This search covers 9 crystals that contain sodium. The target band gap is 1.571 eV, with a tolerance of 0.090 eV. One candidate at a time is calculated with PBEsol, using GPAW. We already have the formation energy of each candidate from earlier calculations. The values are as follows.

| candidate | structure | formation energy (eV/atom) |
|---|---|---|
| Na3SbSe4 | I-43m | -0.708 |
| NaLiTa2S6 | Cmmm | -0.948 |
| NaAsF4 | Cmmm | -2.217 |
| Na5AgTe3 | P-62m | -0.627 |
| NaInTe2 | I4/mcm | -0.558 |
| Na4CaCS | P-6m2 | 0.043 |
| KBa2Na3Sn2O8 | P1 | -1.845 |
| RbNaF2 | R-3m | -2.616 |
| NaAg4As2 | R-3m | -0.045 |

For crystals that contain sodium, earlier results link formation energy and band gap. When the formation energy is higher, the band gap is mostly smaller. This guides the search. The search begins with NaLiTa2S6, which gives 0.000 eV. Since the result is too low, the next candidate has a lower formation energy. It is KBa2Na3Sn2O8, whose formation energy is -1.845 eV/atom. The calculation gives 1.561 eV. This is within the tolerance of the target. This crystal is the one we were looking for.